### Selecting one of the crystals of two elements by its band gap

Which of 13 crystals of two elements has a band gap of 3.128 eV, within 0.200 eV? Candidates are calculated one at a time with B3LYP in VASP. The crystal structures had been relaxed beforehand with a different method, PBEsol. Below, each candidate is listed with its known mean atomic mass.

```
candidate    structure  mean atomic mass (u)
Sb2O5           P2_1/c                  46.2
As2O3             Pccn                  39.6
GaSb          wurtzite                  95.7
Ca3Sb2           P-3m1                  72.8
InSb       zinc blende                 118.3
SrF2          fluorite                  41.9
SnO2          P4_2/mnm                  50.2
RuSe2             Pnnm                  86.3
SnC           wurtzite                  65.4
ZnSe          wurtzite                  72.2
WO3             P2_1/c                  58.0
Lu2O3             R-3c                  79.6
Mg3As2           P-3m1                  44.6
```

Earlier results for crystals of two elements show that those with a higher mean atomic mass mostly have a smaller band gap. This guides the choice among the candidates.

The search starts with Ca3Sb2, which gives 1.381 eV.

This result is too low, so the next candidate should have a lower mean atomic mass. It is WO3, with a mean atomic mass of 58.0 u, and gives 3.216 eV.

The crystal therefore meets the target. No further candidates were examined.